### Crystals that contain selenium: a search by minimum direct gap

Task: among 8 crystals that contain selenium, find one with a minimum direct gap of 1.65 eV, within 0.04 eV. Each candidate is calculated in turn with LAK in VASP. The crystal structures were relaxed beforehand with a different method, rVV10.

For every candidate, the mean atomic mass is already available:

| candidate | mean atomic mass (u) |
|---|---|
| Pb2SeO (P-4m2) | 127 |
| Ge2SeS (Pmc2_1) | 64 |
| WSe2 (R3m) | 114 |
| W3MoSe8 (P-6m2) | 107 |
| WSe2 (P6_3/mmc) | 114 |
| SnSe (Pnma) | 99 |
| Ge2SeS (P2_1/m) | 64 |
| WMoTe2Se2 (P-6m2) | 115 |

Earlier results for crystals that contain selenium help here. In these, the minimum direct gap is mostly smaller when the mean atomic mass is higher. We begin with W3MoSe8 and get 1.25 eV. The value is too low. A lower mean atomic mass should help, so we try SnSe (99 u). It gives 1.38 eV. This is too low, so we need a lower mean atomic mass. Ge2SeS (Pmc2_1) has 64 u. Its result is 1.66 eV. This is the crystal we were looking for.